Among 15 crystals that contain antimony, we look for a density of states near the Fermi level of 0.65 states/eV per atom, give or take 0.03 states/eV per atom. The candidates are calculated one after another using LDA in GPAW 26.7.0. The crystal structures were relaxed beforehand with r2SCAN. For every candidate, the mean atomic mass is already known and listed here.

| candidate | structure | mean atomic mass (u) |
|---|---|---|
| SrPd2SbAs | I4mm | 99.4 |
| NaHgSb | P4/nmm | 115.1 |
| Zn2CdSb2 | P-3m1 | 97.3 |
| Ga2SbP | R3m | 73.0 |
| Ti2CuSb3 | P-4m2 | 87.4 |
| GaB2Sb3 | P3m1 | 76.1 |
| InSb | rock salt | 118.3 |
| AlGa3SbN3 | Pmm2 | 50.0 |
| Cr3NiSb4 | P-3m1 | 87.7 |
| NiSnSb | Pmn2_1 | 99.7 |
| PtSb | zinc blende | 158.4 |
| Ga4Sb3P | P-43m | 84.4 |
| GaIn2Sb3 | P3m1 | 110.8 |
| BiSbTe3 | Immm | 142.7 |
| SnSbO4 | I-4m2 | 50.7 |

We let earlier results for crystals that contain antimony guide the choice. In those, the ones with a higher mean atomic mass mostly have a higher density of states near the Fermi level.

We start with SrPd2SbAs, whose density of states near the Fermi level comes out as 0.40 states/eV per atom. Too low. We move to InSb, whose mean atomic mass is higher at 118.3 u, and get 0.64 states/eV per atom. This is close enough, so the search ends with this crystal after two runs.